Calculations with HSE06@PBE in GPAW 26.7.0 determine the pressure at which Mg5ZnO6 (Cmmm) has a band gap of 5.048 eV, to within 0.020 eV. The crystal structures were relaxed beforehand with PBEsol. Runs are available only at 0, 2.5, 5 and 7.5 GPa.

Run 1 at 0 GPa yields 4.745 eV. The first run used the setting at one end of the range, and its value came out too low. That leaves only the settings on one side, so 2.5 GPa is tried next. It gives 4.851 eV.

A straight line through the last two runs reaches the target at about 7.1 GPa. The nearest available setting, 7.5 GPa, gives 5.049 eV. The target was 5.048 eV. This result is within tolerance, and the search stops here.